The task is to find which of 8 films that contain selenium has an ionisation energy of 5.7 eV, within 0.1 eV. We calculate the ionisation energy for one candidate at a time with r2SCAN in VASP 6.6.1.

Here are the mean nearest-neighbour distances of the candidates, all from earlier calculations.

| candidate | crystal structure | film | mean nearest-neighbour distance (Å) |
|---|---|---|---|
| Sr2SeS(110) | P4/mmm | 6.2 Å | 3.0046 |
| ZrHfSe4(010) | P2_1/m | 5.9 Å | 2.5942 |
| Zn2TeSe(11-20) | R3m | 6.2 Å | 2.4545 |
| CdSe(110) | zinc blende | 4.4 Å | 2.5801 |
| Pb3TeSe2(110) | P2/m | 3.8 Å | 2.8286 |
| SnSe(001) | rock salt | 12.0 Å | 2.7148 |
| GeSnSeS(11-20) | R3m | 4.0 Å | 2.5400 |
| SnPb2Te2Se(100) | Imm2 | 6.7 Å | 3.0079 |

We can use a trend from earlier results here. For films that contain selenium, those with a larger mean nearest-neighbour distance mostly have a lower ionisation energy.

The search begins with GeSnSeS(11-20). Its ionisation energy is 5.0 eV.

Too low. We pick Zn2TeSe(11-20), whose mean nearest-neighbour distance is smaller at 2.4545 Å, and obtain 5.7 eV.

That matches the target within the tolerance, and the search ends with this crystal.